# Selection of a crystal from crystals of four elements for a set mean nearest-neighbour distance

A search was made among 11 crystals of four elements for a mean nearest-neighbour distance of 2.5582 Å, within 0.0400 Å, with each candidate calculated in turn using PBE+D3 in SIESTA. For all candidates, the mean atomic mass was available beforehand. The values are listed below.

| candidate | mean atomic mass (u) |
|---|---|
| BaCaMg4Bi4 (P2/m) | 111 |
| MgCdHgTe3 (C222) | 120 |
| Si3GeAs4O2 (P1) | 49 |
| AlGa2InSb4 (P3m1) | 96 |
| BiSbTe2S (Cm) | 124 |
| Mg4As2BrCl (P2/m) | 45 |
| CdBiBrO2 (P2_1/m) | 87 |
| MgZn2CdO4 (Cm) | 41 |
| AlGaIn2Sb4 (Cm) | 102 |
| Mg2CdHg2S5 (I-4m2) | 72 |
| BiSbTe2Se (P2_1/m) | 133 |

In earlier results for crystals of four elements, crystals whose mean atomic mass was higher mostly also had a larger mean nearest-neighbour distance. Candidates were chosen with this in mind.

The first candidate was MgZn2CdO4, whose mean nearest-neighbour distance came out as 2.0164 Å. As the value fell short of the target, the next candidate was CdBiBrO2, whose mean atomic mass was higher at 87 u. The result was 2.3310 Å. By a linear estimate from the two latest results, the target corresponds to a mean atomic mass of about 120 u. The closest remaining candidate, MgCdHgTe3 at 120 u, yielded 2.7971 Å. A linear estimate based on the last two results gave a mean atomic mass of about 103 u. The candidate AlGaIn2Sb4, with 102 u, was closest and resulted in 2.7271 Å. As the value exceeded the target, the next candidate was AlGa2InSb4, whose mean atomic mass was lower at 96 u. The result was 2.7093 Å. The search ended without a match. The results so far, together with the rule that guided the search, placed the mean atomic mass of the wanted crystal between 87 u and 96 u, but none of the untried candidates had a mean atomic mass in that range. The closest result was that of AlGa2InSb4, at 2.7093 Å.